The search concerns Sr2ZrRuO6 (P4/mmm) and asks which pressure brings its maximum atomic spin moment to 1.462 μB, within 0.005 μB. The answer is obtained from r2SCAN calculations in VASP. Calculations are available only at 0, 4, 8 and 16 GPa.

Initially, a run is made at 0 GPa. It returns 1.563 μB. A value that is too high at the very edge of the range leaves only one direction open. Accordingly, 4 GPa is tried next, with a result of 1.472 μB.

The target has not yet been reached, although the last step went the right way. The next calculation is carried out beyond the previous setting, at 8 GPa, giving 1.449 μB. The search ends without a setting that satisfies the tolerance. Settings 4 GPa and 8 GPa are neighbours, and the target of 1.462 μB lies between their results. Of these, 4 GPa comes closest, at 1.472 μB. Interpolating linearly, the target would be reached near 5.7 GPa.